**The band gap of crystals that contain selenium: a targeted search**

The aim is to find, among 11 crystals that contain selenium, a crystal whose band gap is 4.94 eV to within 0.05 eV. Candidates were calculated one after another using HSE06@PBE in GPAW. The geometries were taken from an earlier relaxation performed with PBE+D3(BJ). Each candidate is listed below together with its known mean atomic mass.

```
candidate       structure  mean atomic mass (u)
Ga2SeS             P6_3mc                  62.6
InBiSe3              C2/m                 112.1
Al4Ga2Tl6Se9S3         Cm                  95.0
Bi4Sb4Te5Se6S          Pm                 123.3
In4Te2SeS              Cm                 103.2
SeO2               Pmc2_1                  37.0
Mo4SeS7              P3m1                  57.3
Mo4Se5S3               Pm                  72.9
GaInSeS            P6_3mc                  73.9
Bi2Se3               Pnma                 131.0
PtSnSeS3             P3m1                  81.5
```

For crystals that contain selenium, earlier results indicate that the band gap is mostly smaller where the mean atomic mass is higher. The choice of candidates follows this tendency. For InBiSe3, the first candidate, the calculated band gap is 0.75 eV. The value lies below the target. SeO2, whose mean atomic mass is lower at 37.0 u, is therefore calculated next and gives 4.96 eV. This crystal meets the target within the tolerance and is the one sought.